Which of 10 crystals that contain cadmium has a formation energy of -1.461 eV/atom, within 0.040 eV/atom? The formation energy was calculated with r2SCAN+D4 in VASP, one candidate at a time.

The candidates are listed below together with their mean atomic mass, which was already available.

```
candidate      structure  mean atomic mass (u)
CdHgS2             P-4m2                  94.3
MgCdO2              P3m1                  42.2
CdHgSeS              R3m                 106.0
Mg4CdSe2S3           R3m                  46.4
MgCd2Te2Se            Cm                  97.2
CdS          zinc blende                  72.2
CdS             wurtzite                  72.2
CdCl2               R-3m                  61.1
CdSe            wurtzite                  95.7
Cd3Bi2S2Cl8         C2/m                  73.5
```

Earlier data on crystals that contain cadmium point the way here. Those with a higher mean atomic mass mostly show a higher formation energy.

A first calculation for CdSe yields a formation energy of -0.736 eV/atom. That is too high, so a crystal with a lower mean atomic mass comes next: CdCl2, with a mean atomic mass of 61.1 u. It gives -1.385 eV/atom. Too high, so we looked for a lower mean atomic mass. The choice is Mg4CdSe2S3, whose mean atomic mass is 46.4 u, and the result is -1.436 eV/atom. This crystal is the one we were looking for, so the search stops here.